Using PBE in FLEUR, the net spin moment per atom is calculated for one candidate after another, in order to find which of 15 crystals that contain boron reaches 0.253 μB within 0.030 μB. The structures entering these calculations were taken from an earlier relaxation with PBEsol.

Earlier calculations give the following values of density of states near the Fermi level for the candidates.

| candidate | structure | DOS within 0.2 eV of the Fermi level (states/eV per atom) |
|---|---|---|
| CrB2 | P6/mmm | 0.9 |
| FeNiB2 | Amm2 | 0.4 |
| Fe2CoNiB2 | Cm | 0.9 |
| MnWMoB2 | Cmmm | 0.5 |
| MnFeB8 | P2/m | 0.2 |
| FeNiB2 | Imma | 0.4 |
| FeCoB | Ima2 | 0.7 |
| FeCoB2 | Pmn2_1 | 0.6 |
| NdIr3B2 | P6/mmm | 2.0 |
| Fe2CoPtB2 | Cm | 0.8 |
| HfMnB | P-62m | 0.6 |
| FeCo2NiB2 | Fmm2 | 1.0 |
| Cr3TlB4 | Pmmm | 0.6 |
| FeCoB2 | Imma | 0.6 |
| FePtB2 | Imma | 0.5 |

Among crystals that contain boron, a higher density of states near the Fermi level has in earlier results mostly gone with a larger net spin moment per atom, and the search is guided accordingly. The search begins with MnWMoB2. Its net spin moment per atom is calculated to be 0.403 μB. To lower the result, the search moves to a lower density of states near the Fermi level: MnFeB8, with 0.2 states/eV per atom, gives 0.046 μB. As the value falls short of the target, the next candidate should have a higher density of states near the Fermi level. This is FeNiB2 (Amm2), at 0.4 states/eV per atom, which gives 0.255 μB. This crystal is therefore the one sought, and the search ends.